The aim is to find the biaxial strain in the (001) plane at which the minimum direct gap of SiGe2SnO8 (Cmm2) reaches 1.44 eV, within 0.02 eV. Calculations with PBE in GPAW are used to answer this. Runs can be carried out at -2, -1, 0, +1 and +2 %, and at no other settings.

Starting at 0 %, the calculation returns 1.40 eV.

The value is too low. Since one run alone does not indicate the direction, a second calculation follows at -2 %, yielding 1.62 eV.

Between -2 % and 0 % the value passes the target, so the calculation continues at -1 %, giving 1.50 eV.

The target 1.44 eV falls between the results for -1 % and 0 %, which are adjacent settings. Both miss the tolerance. Closest: 0 %, at 1.40 eV. A straight line between the two results crosses the target near -0.4 %.